### Adjusting biaxial strain in the (001) plane to reach a chosen density for Ba3B2N4 (P2_12_12_1)

Aim: find the biaxial strain in the (001) plane at which Ba3B2N4 (P2_12_12_1) has a density of 4.753 g/cm³, within 0.006 g/cm³. The runs use PBEsol in the unnamed code. We can run at 0, +0.8, +1.6 and +2.4 % and at no other settings.

We begin at 0 %, which gives 4.827 g/cm³.

Current result too high. Physically, stretching a crystal usually lowers its density. That points towards +1.6 %, which returns 4.752 g/cm³. Inside the tolerance, so no further runs are needed. Two runs in all.